Among 11 crystals that contain yttrium, a band gap of 2.86 eV, within 0.10 eV, is sought. Each candidate is calculated in turn with PBE in the unnamed code. The volume per atom of each candidate, known from earlier calculations, is listed below.

```json
[
  {"candidate": "La3YAl4O12 (Im-3m)", "volume per atom (Å³)": 10.9},
  {"candidate": "Ca2YInTe5 (P2_1)", "volume per atom (Å³)": 32.9},
  {"candidate": "YHO (Fddd)", "volume per atom (Å³)": 14.2},
  {"candidate": "CsYCd8 (C2/m)", "volume per atom (Å³)": 33.0},
  {"candidate": "YTaPb2O6 (Amm2)", "volume per atom (Å³)": 16.2},
  {"candidate": "YInN2 (P4/mmm)", "volume per atom (Å³)": 14.0},
  {"candidate": "Y5Si3H (P6_3/mcm)", "volume per atom (Å³)": 21.6},
  {"candidate": "YAlGa2N4 (R3m)", "volume per atom (Å³)": 10.7},
  {"candidate": "YNbO4 (Cmmm)", "volume per atom (Å³)": 13.5},
  {"candidate": "YTaP2Cl2 (R-3m)", "volume per atom (Å³)": 22.0},
  {"candidate": "YHO2 (Pmn2_1)", "volume per atom (Å³)": 11.8}
]
```

The choice is guided by earlier results for crystals that contain yttrium: a larger volume per atom usually comes with a smaller band gap.

First candidate: YHO2. Its band gap comes out as 4.83 eV. This is too high, so the next candidate has a larger volume per atom: YTaP2Cl2, with 22.0 Å³. It gives 0.00 eV. Drawing a straight line through the two most recent results points to a volume per atom of roughly 16.0 Å³. Among the candidates left, YTaPb2O6 lies closest, at 16.2 Å³, and its calculation returned 2.84 eV. This is within the tolerance, and the search stops at this crystal after three runs.